I had 15 crystals that contain hafnium and wanted one with a shear modulus of 54.56 GPa, give or take 4.00 GPa. Using PET-OMat-S in UPET, I calculated the shear modulus for one candidate after another. Earlier calculations already give the formation energy of each candidate, and I have collected them in the table below.

```
candidate	structure	formation energy (eV/atom)
HfTiCr2N4	P2/m	-1.122
HfTi3Si4Ge4	C2	-0.453
Hf2TiVN4	Cmmm	-1.577
Hf6AlSn	Pm-3	-0.179
HfMnZn	Ama2	-0.179
HfCoBi	half-Heusler	-0.337
ZrHf2WN4	P2/m	-1.346
HfTa2Si4Ge2	C222	-0.393
HfW5N6	C2/m	-0.246
HfNbGa4	Pmmm	-0.198
HfTi5Cr2N8	I4/mmm	-1.436
HfTi2W3N6	P3m1	-0.871
HfTi7Si8	Pm	-0.767
Hf2RuWN4	Pmmm	-0.729
ZrHfCo4	F-43m	-0.349
```

For crystals that contain hafnium, earlier results show a clear tendency: a higher formation energy mostly comes with a lower shear modulus. I let this guide the choice.

1. The search opens with HfTiCr2N4, whose shear modulus turns out to be 149.37 GPa.
2. The result is above the target, so I picked Hf6AlSn, whose formation energy is higher at -0.179 eV/atom. It gives 46.26 GPa.
3. By a straight line through the last two points, the target should lie at a formation energy near -0.255 eV/atom. I chose HfW5N6 (-0.246 eV/atom) and got 114.78 GPa.
4. Since the value is too high, I chose HfNbGa4, with a formation energy of -0.198 eV/atom, which is higher. The result is 51.87 GPa.

With this, the search is over: this crystal is the one I was after.